Searching crystals that contain nickel for a target Sommerfeld coefficient

Which of 14 crystals that contain nickel has a Sommerfeld coefficient of 1.889 mJ/(K²·mol of atoms), to within 0.300 mJ/(K²·mol of atoms)? Calculations with PBEsol+DMFT in w2dynamics 1.1.5 on the bands of Quantum ESPRESSO 7.5, one candidate at a time, answer this. The geometries used here come from an earlier relaxation with r2SCAN. The DMFT results are for the paramagnetic state at 600 K. We already have the quasiparticle mass enhancements of all the candidates from earlier work:

\begin{tabular}{lr}
\hline
candidate & mass enhancement \\
\hline
NiAu (CsCl type) & 2.682 \\
Ni3Sn (Cu3Au type) & 1.600 \\
Al2Ni (P2\_1/m) & 1.129 \\
Ni2Rh7 (P-31m) & 1.415 \\
NiAuO2 (R-3m) & 3.525 \\
Ni2BC (P2\_1/m) & 1.237 \\
Nb3Ni (Pm-3n) & 1.206 \\
Ni3CuSn2 (P6/mmm) & 1.327 \\
TaAlNi2 (Heusler) & 1.193 \\
TiNiSi4 (R-3m) & 1.127 \\
TaNiSi4 (R-3m) & 1.012 \\
Al5Ni (I4/mcm) & 1.030 \\
Co6NiPd (Pmm2) & 2.423 \\
BaNi2As2 (I4/mmm) & 1.254 \\
\hline
\end{tabular}

For crystals that contain nickel, previous results suggest that the Sommerfeld coefficient is usually larger when the quasiparticle mass enhancement is larger. This steers the search.

Starting with NiAu, the result is 7.371 mJ/(K²·mol of atoms).

The result is too high. Choosing a smaller quasiparticle mass enhancement, we take Ni3Sn, whose quasiparticle mass enhancement is 1.600, and get 2.284 mJ/(K²·mol of atoms).

The last two results, taken on a straight line, reach the target at a quasiparticle mass enhancement of approximately 1.516. The candidate closest to this value is Ni2Rh7 (1.415), for which the result is 5.986 mJ/(K²·mol of atoms).

For Ni2Rh7, the result moves away from the target, which the rule of thumb did not lead us to expect. Other factors besides the quasiparticle mass enhancement must play a part, so the search goes on. Since the value is too high, a crystal with a smaller quasiparticle mass enhancement comes next. That is TaNiSi4, at 1.012, and it yields 1.208 mJ/(K²·mol of atoms).

From a straight line through the last two results, the quasiparticle mass enhancement we want is about 1.069. The nearest remaining candidate is Al5Ni (1.030), giving 0.478 mJ/(K²·mol of atoms).

With Al5Ni, the result moves further from the target rather than closer, so the quasiparticle mass enhancement alone cannot guide the search. We keep going. Since the value is too low, a crystal with a larger quasiparticle mass enhancement comes next. That is BaNi2As2, at 1.254, and it yields 1.985 mJ/(K²·mol of atoms).

This crystal is the one sought, which ends the search after six runs.